The task is set for TaS2 (R-3m). At which pressure does its lattice parameter c come to 17.226 Å, within 0.050 Å? Calculations with rev-vdW-DF2 in VASP are used to answer this. No settings other than 0, 2, 4 and 6 GPa can be used for the runs.

At 0 GPa, a first value of 18.143 Å is obtained.
2 GPa is chosen next. The reason is that the current value is too high and pressure usually shortens the lattice parameters. The run at 2 GPa gives 17.687 Å.
By a linear estimate, about 4.0 GPa is needed. This is rounded to 4 GPa. There, 17.400 Å is obtained.
A straight line through the last two runs reaches the target at about 5.2 GPa. The nearest available setting is 6 GPa. It gives 17.193 Å.
This is within the tolerance, and the search ends.